The question is which of 11 crystals of three elements has an elastic constant C12 of 41.68 GPa, to within 4.00 GPa. To answer it, we calculate the elastic constant C12 candidate by candidate, using rigid-ion Morse in LAMMPS 22 Jul 2025.

Each candidate's mean nearest-neighbour distance is known from earlier calculations, as shown in this table:

| candidate | structure | mean nearest-neighbour distance (Å) |
|---|---|---|
| Ba6GeO8 | Fm-3m | 2.335 |
| Ca6GeO8 | Fm-3m | 2.151 |
| Mg5CoO6 | P3m1 | 1.985 |
| MnZnO2 | P3m1 | 1.990 |
| Mg3ZnO4 | P4/mmm | 2.099 |
| Sr3ZnO4 | Pm-3m | 2.501 |
| MgCoO2 | R3m | 1.985 |
| ZrTiO4 | R-3m | 2.136 |
| MgZn5O6 | P31m | 1.963 |
| TiSiO4 | R-3m | 1.675 |
| Sr6GeO8 | Fm-3m | 2.248 |

For crystals of three elements, a larger mean nearest-neighbour distance mostly goes with a lower elastic constant C12, as earlier results show. That helps us decide which candidate to try.

For Mg5CoO6, the first one we try, the elastic constant C12 is 114.61 GPa.

Too high. So we look for a larger mean nearest-neighbour distance and choose Ba6GeO8, at 2.335 Å. Its result is 30.39 GPa.

A straight line through the last two results puts the target at a mean nearest-neighbour distance of about 2.288 Å. Of the crystals left, Sr6GeO8 comes nearest, with 2.248 Å, and it gives 39.68 GPa.

We have found our crystal, so the search is finished.